Search over pressure for the target lattice parameter c of Cu2ZnSnSe4 (I-42m)

Objective: find the pressure at which the lattice parameter c of Cu2ZnSnSe4 (I-42m) reaches 11.30 Å, within 0.02 Å. Method: MACE-MPA-0 calculations in MACE. The set of permitted settings is 0, 2, 4, 6 and 8 GPa. Runs outside this set are not possible.

A first calculation at 0 GPa returns 11.57 Å. Status: too high. Because pressure usually shortens the lattice parameters, the search moves to 2 GPa, which yields 11.46 Å. The last two runs, joined by a straight line, give an estimate of about 4.9 GPa. The next run is at 4 GPa, the nearest setting available, and gives 11.36 Å. By a linear estimate, the target lies at about 5.2 GPa. Running at the nearest available setting, 6 GPa, gives 11.29 Å. This satisfies the tolerance, so no further runs are needed. Total: four runs.